# Finding the right biaxial strain in the (0001) plane for a chosen volume per atom in MgZn2CdO4 (P3m1)

The aim is to find the biaxial strain in the (0001) plane that gives MgZn2CdO4 (P3m1) a volume per atom of 13.69 Å³, within 0.02 Å³. This is worked out with a series of calculations using MACE-MPA-0 in MACE 0.3.16. Only 0, +0.75, +1.5 and +2.25 % are available as settings for the runs.

The search opens at +1.5 %, with a result of 13.60 Å³.

Physics gives a clear hint here, since stretching a crystal usually gives it more volume. As the value so far is too low, the next step is +2.25 %, which yields 13.70 Å³.

This is close enough to the target of 13.69 Å³, and the search stops.